### Finding the biaxial strain in the (0001) plane at which ZrWC2 (P-6m2) reaches a target in-plane stress

In this protocol the biaxial strain in the (0001) plane is varied until the in-plane stress of ZrWC2 (P-6m2), calculated with PET-OMat-S in UPET, matches −11.183 GPa within 1.000 GPa. Within the present set of calculations, the setting can take only the values -2, -1, +1 and +2 %, and values in between are not accessible.

The search opens with a run at +2 %, which gives 11.011 GPa. As the current result is too high and more stretching needs more tensile stress, the search continues on the side this indicates, with −1 %. That run gives −5.176 GPa. A linear estimate based on the two latest runs puts the target near −2.1 %. Running at −2 %, the nearest available setting, we obtain −10.904 GPa. That is close enough to the target, so the search stops at this point, having taken three runs.